Tuning the transverse strain of WSi3O8 (C2) by strain along [001] under uniaxial stress

I want to know at what strain along [001] under uniaxial stress the transverse strain of WSi3O8 (C2) comes to -0.491 %, within 0.040 %, and I determine this from PET-OMAD-S calculations run in UPET. The settings open to me are -2, -1, +1 and +2 %. Nothing in between can be run.

Starting point: +1 %, with a result of -0.253 %.

Status: the value is too high. From physics, a crystal that is stretched in one direction usually shrinks across it. I therefore ran +2 % next, which returned -0.485 %. This is close enough to the target of -0.491 %, and the search ends after two runs.